Question: at which biaxial strain in the (0001) plane does the minimum direct gap of GaIn3O6 (R3) reach 2.755 eV, within 0.010 eV? Answered by calculations with HSEsol in the unnamed code. Structures: relaxed with PBE before these calculations. Only the settings -1.2, 0, +1.2 and +2.4 % are available for calculation.

Starting at +2.4 %: 2.454 eV. The starting setting was at one end of the range, and it fell short. Hence only settings on the opposite side are left, and 0 % is tried next, giving 2.678 eV. By a straight line through the last two points, the target lies at about -0.8 %. Next run at -1.2 %, the nearest possible setting, gives 2.751 eV. The target is 2.755 eV, and this result is within the tolerance. Total: three runs.